Here we look for a crystal with an electron affinity of 1.562 eV, within 0.200 eV, among 12 films that contain potassium. One candidate at a time is calculated with r2SCAN using VASP. Here is the band gap of every candidate, taken from earlier calculations:

| candidate | crystal structure | film | band gap (eV) |
|---|---|---|---|
| KSrCO3F(11-20) | P-6m2 | 5.2 Å | 4.244 |
| KNO3(11-20) | R3m | 8.3 Å | 3.586 |
| K2PtBr6(111) | Fm-3m | 17.3 Å | 1.463 |
| K2S3(100) | Cmc2_1 | 10.8 Å | 1.752 |
| KIO3(11-20) | R3m | 6.2 Å | 3.938 |
| CsKF2(110) | P4/mmm | 8.6 Å | 5.170 |
| KSbO3(10-11) | R-3 | 9.1 Å | 3.125 |
| KTcO4(001) | I4_1/a | 12.6 Å | 3.739 |
| KNaTe(001) | Pnma | 13.9 Å | 2.381 |
| KMgNiIO6(11-20) | P312 | 10.4 Å | 0.521 |
| KSnAs(10-10) | P6_3mc | 7.1 Å | 0.487 |
| RbKS3(100) | Cmc2_1 | 7.4 Å | 1.997 |

Among films that contain potassium, those with a larger band gap have mostly shown a smaller electron affinity in earlier results. That rule guides the choice here. To start, we calculate K2PtBr6(111) and obtain 5.056 eV. The value lies above the target. A crystal with a larger band gap is therefore next: KSrCO3F(11-20), whose band gap is 4.244 eV. It gives 1.260 eV. From the last two results, a linear estimate points to a band gap of roughly 4.023 eV. We try KIO3(11-20), whose band gap of 3.938 eV is nearest, and obtain 2.538 eV. After three runs, it is time to take stock. The rule behind the search, together with the results we have, places the wanted band gap between 3.938 eV and 4.244 eV. No candidate that is still untried lies in that range. Of everything computed, KSrCO3F(11-20) came nearest, at 1.260 eV.